Goal: find the pressure at which MgGeO3 (R-3) has a maximum zone-centre phonon frequency without LO shift of 703.43 cm⁻¹ (±3.00 cm⁻¹). All runs used PET-OMAD-S in UPET. Runs are only available at 0, 4, 8 and 12 GPa.

A first run at 0 GPa gives 682.17 cm⁻¹. Since the starting run used an extreme setting and fell short, everything left lies on one side of it. 4 GPa is next and gives 704.12 cm⁻¹. This is within the tolerance, and the search is done. An interpolation between the runs puts exactly 703.43 cm⁻¹ at about 3.87 GPa.